I tried to determine the pressure at which BaSnN3 (cubic perovskite) reaches a density of 6.57 g/cm³, allowing a deviation of 0.01 g/cm³. All runs were done with PET-MAD-S 1.6 in UPET 0.3.1. The settings available to me were 0, 1.5, 3 and 6 GPa, and no others.

For a starting point I chose 0 GPa. This gave 6.49 g/cm³.

Because pressure raises the density, and my value was too low, I tried 3 GPa next and obtained 6.64 g/cm³.

Using the last two runs for a linear estimate, I expected the target at roughly 1.6 GPa. At 1.5 GPa, the closest setting I had, the result was 6.57 g/cm³.

That is close enough to the target of 6.57 g/cm³, and the search ended after three runs.